Using PET-MAD-S 1.6 in UPET 0.3.1, we vary the biaxial strain in the (001) plane for Cu4Pd (P4_2/m) until its strain normal to the plane comes to -3.4 %, within 0.3 %. Keep in mind that runs can be done only at -2.4, -1.2, +1.2 and +2.4 %.

At -1.2 %, the first result is 1.6 %. Our value is too high. It is known that a crystal that is stretched in a plane usually gets thinner across it. Following that, we try +1.2 % and obtain -1.7 %. A straight line through the two latest results hits the target at about +2.4 %. The closest setting is +2.4 %, with a result of -3.5 %. That is close enough to the target of -3.4 %, and the search stops.